At what strain along [0001] under uniaxial stress does the density of CdSnO3 (R-3) reach 7.244 g/cm³, to within 0.008 g/cm³? We answer this with LDA calculations in SIESTA. Since calculations could be done at -1.5, 0, +1.5 and +3 % only, the question must be answered among these values.

The search opens with a run at 0 %, which gives 7.295 g/cm³.

The value so far is too high. Since stretching a crystal usually lowers its density, the next setting to try is +1.5 %, which gives 7.239 g/cm³.

The result is therefore acceptable and no further runs are needed.